Here we search for the biaxial strain in the plane normal to [111] that gives Cu3N (Pm-3m) a pressure of −0.9 GPa, with a tolerance of 0.1 GPa, by running PBEsol calculations in the unnamed plane-wave code. Runs are available at +0.5, +1, +1.5, +2 and +2.5 % and at no other settings.

We start at +0.5 % and get −0.3 GPa. It helps to recall that stretching a crystal lowers the pressure in it. With the value too high, this points us toward +1.5 %, which gives −0.9 GPa. That result is close enough to −0.9 GPa, and we can stop.